Among 9 films with (11-20) faces that contain oxygen, which has an electron affinity of 2.89 eV, within 0.07 eV? We calculate the electron affinity for one candidate after another with LDA in GPAW. Structural relaxation was carried out separately, with PBEsol, prior to these calculations. Earlier calculations give the following values of band gap for the candidates.

| candidate | crystal structure | film | band gap (eV) |
|---|---|---|---|
| CdO(11-20) | wurtzite | 3.6 Å | 1.225 |
| MgBeO2(11-20) | P3m1 | 13.5 Å | 3.448 |
| TaAgO3(11-20) | R-3c | 10.9 Å | 1.726 |
| LiInO2(11-20) | R-3m | 4.8 Å | 1.136 |
| Li2NbBiO6(11-20) | R-3 | 5.2 Å | 1.102 |
| MgZnO2(11-20) | P3m1 | 6.5 Å | 2.201 |
| LiNbO3(11-20) | R3c | 10.3 Å | 3.077 |
| Al2O3(11-20) | R-3 | 9.6 Å | 3.624 |
| MgO(11-20) | wurtzite | 9.9 Å | 3.122 |

The choice is guided by a trend seen in earlier results for films with (11-20) faces that contain oxygen: a larger band gap mostly comes with a smaller electron affinity.

1. For LiInO2(11-20), the first candidate, the calculation gives 4.28 eV.
2. This result is too high. A crystal with a larger band gap is tried next. That is MgZnO2(11-20), with a band gap of 2.201 eV. It gives 4.01 eV.
3. The result exceeds the target. We therefore choose MgO(11-20), whose band gap is larger (3.122 eV), and obtain 2.89 eV.

MgO(11-20) meets the target with 2.89 eV. The search took three runs.